Here we search 8 crystals of four elements for an effective hole mass of 0.410 mₑ, allowing 0.050 mₑ either way. Every calculation is a PBE+D3 run in CP2K 2026.2, made for one candidate before moving on. It should be borne in mind that the atomic positions and cell shapes come from a prior relaxation with PBE+D3(BJ).

We begin with the minimum direct gap of each candidate, known from previous calculations and set out below.

\begin{tabular}{lr}
\hline
candidate & minimum direct gap (eV) \\
\hline
GaInSeS (R3m) & 0.758 \\
Ca3Ga2Cl2O5 (I4/mmm) & 3.349 \\
ZnHgH3F (Amm2) & 1.913 \\
Al2SbAsO8 (P222) & 2.637 \\
Ga8Te3Se3S2 (Cm) & 0.595 \\
CdHgH3F (Amm2) & 2.058 \\
Sb4S4I3Br (Pm) & 1.458 \\
Ga5In3TeSe7 (Cm) & 0.443 \\
\hline
\end{tabular}

Among crystals of four elements, a larger minimum direct gap has mostly gone with a larger effective hole mass in earlier results, and this guides which candidate to try. We begin with Ga5In3TeSe7, and its effective hole mass is found to be 0.150 mₑ. Too low, so a larger minimum direct gap is wanted. We take Ga8Te3Se3S2 (0.595 eV), which yields 0.214 mₑ. To bring the value up, we move to GaInSeS, whose minimum direct gap of 0.758 eV is larger. Its result is 0.246 mₑ. Since the value is too low, we choose Sb4S4I3Br, with a larger minimum direct gap of 1.458 eV, and obtain 1.008 mₑ. Taking the results so far together with the rule that has guided the search, the crystal we are looking for should have a minimum direct gap between 0.758 eV and 1.458 eV. None of the candidates not yet tried falls within that range, so the search ends here. The closest result was that of GaInSeS, at 0.246 mₑ.